## Finding the biaxial strain in the (001) plane that gives Nb4AsP3 (Pmm2) the wanted volume per atom

For Nb4AsP3 (Pmm2), we want the biaxial strain in the (001) plane at which its volume per atom equals 16.252 Å³ within 0.030 Å³. Runs with PET-OMat-S in UPET settle this. Only the settings -2, -1, 0, +1 and +2 % were available for the calculations.

Our first run is at 0 %, and it comes out at 16.594 Å³.

The value so far is too high. Since stretching a crystal usually gives it more volume, the next setting should lie on the side that corrects this, so we try −2 %, which gives 16.272 Å³. Since the result now agrees with the target within the tolerance, no further runs are needed.